Goal of this workflow: among 11 crystals that contain tin, find one whose minimum direct gap is within 0.040 eV of 0.300 eV. The candidates are calculated one at a time in VASP at the optB88-vdW level. We started from structures that had been relaxed with rVV10. To guide the choice, here is the known mean atomic mass of each candidate.

```
candidate    structure  mean atomic mass (u)
Ge4Sn4Te9S3         P1                 100.5
GeSnTe2         Pmn2_1                 111.6
Si4Sn4Te9S3         P1                  91.6
SnPbTeSe           R3m                 133.1
SnS               Pnma                  75.4
CdSn5S6             Pm                  74.9
SnBiSbTe4          R3m                 137.1
CdSn5O6             Pm                  66.8
CdSnO2          P4/nmm                  65.8
Sn4Se3S             Pm                  93.0
GeSnTeSe           R3m                  99.5
```

For crystals that contain tin, earlier calculations suggest that as mean atomic mass rises, minimum direct gap tends to fall. The choice of the next candidate follows this trend.

The first candidate is GeSnTeSe, and its minimum direct gap comes out at 0.539 eV.

Above target. Going to a higher mean atomic mass, we calculate GeSnTe2 (111.6 u) and get 0.391 eV.

Too high, so we pick a candidate with a higher mean atomic mass. SnPbTeSe has 133.1 u and gives 0.311 eV.

Since the value is within the tolerance, this is the crystal the search was meant to find.